### The effective hole mass of crystals that contain germanium: locating a match

Which of 12 crystals that contain germanium has an effective hole mass of 2.4 mₑ, within 0.1 mₑ? We calculate the effective hole mass one candidate at a time with SCAN in GPAW.

We start from the minimum direct gap of the candidates, which earlier calculations provide and the following table shows.

| candidate | structure | minimum direct gap (eV) |
|---|---|---|
| SiGe | zinc blende | 2.11 |
| GeC3O8 | C2 | 4.93 |
| GeC | P6_3mc | 3.44 |
| HfNiGe | half-Heusler | 1.45 |
| Si3Ge | P3m1 | 1.02 |
| GeC | zinc blende | 3.67 |
| TiNiGe | half-Heusler | 1.63 |
| GeSiC2 | R3m | 2.37 |
| Si3GeO8 | C2 | 5.45 |
| SiGeO4 | Cmmm | 3.84 |
| ZrPtGe | half-Heusler | 2.15 |
| CsGeBr3 | cubic perovskite | 0.67 |

Earlier results on crystals that contain germanium guide the search. In that group, crystals whose minimum direct gap is larger mostly have a larger effective hole mass.

First we compute Si3Ge and find an effective hole mass of 0.2 mₑ. That is too low, so we take a crystal with a larger minimum direct gap: Si3GeO8, with 5.45 eV. It gives 2.4 mₑ. With this the target 2.4 mₑ is reached, and this crystal is our answer. The search uses two runs.